The question is which of 16 crystals of four elements has a formation energy of −0.56 eV/atom. A tolerance of 0.10 eV/atom is allowed. Each candidate is calculated one at a time with optB88-vdW in SIESTA 5.4.2. Each candidate's volume per atom was calculated before. The values are listed here.

```
candidate     structure  volume per atom (Å³)
Cd2AsPSe6            R3                  25.5
ScV2BrN2          P-6m2                  13.2
LaScAl2O6           R32                  10.6
Ga3InSe2S2         P3m1                  25.5
NaMn2InTe4        I-42m                  34.4
GaTlTeSe            R3m                  31.7
Zr3Cu2Au2Pb2       Amm2                  20.0
CaCdBiF          P4/nmm                  22.6
Sc4ZnCdO8         F-43m                  12.7
InAgNCl             R3m                  18.1
CsYCdN2            P222                  25.7
KZr2BiO6         P4/mmm                  14.3
Zn2Cd3HgTe6        P3m1                  34.2
Ni3Pd2PtSi3          Pm                  13.4
Ba2TiPbO6         Fm-3m                  14.7
K2SrTa2O7        I4/mmm                  14.5
```

For crystals of four elements, volumes per atom and formation energies mostly rise together in earlier results. So a larger volume per atom points to a higher formation energy. The choice follows this rule.

First candidate: Ga3InSe2S2, with a formation energy of −0.67 eV/atom. Too low. The next candidate needs a larger volume per atom. We take CsYCdN2, at 25.7 Å³. The result is −0.59 eV/atom. The result meets −0.56 eV/atom. So this crystal is the answer.